### Which pressure gives KLaSn2O6 (P4/mmm) the wanted band gap

At which pressure does the band gap of KLaSn2O6 (P4/mmm) reach 1.91 eV, within 0.03 eV? We answer this with PBE calculations in FLEUR. All calculations use structures relaxed beforehand with r2SCAN. For this question, the workflow performs runs at 0, 2.5, 5, 7.5 and 10 GPa and at no intermediate setting.

At 0 GPa, the first calculation yields 1.55 eV.

The opening run at the extreme setting falls short of the target. This leaves settings on one side only, and 2.5 GPa comes next, with a result of 1.72 eV.

The last two runs, joined by a straight line, point to roughly 5.3 GPa. At 5 GPa, the nearest available setting, the result is 1.89 eV.

With the result inside the tolerance around the target of 1.91 eV, the search finishes after three runs.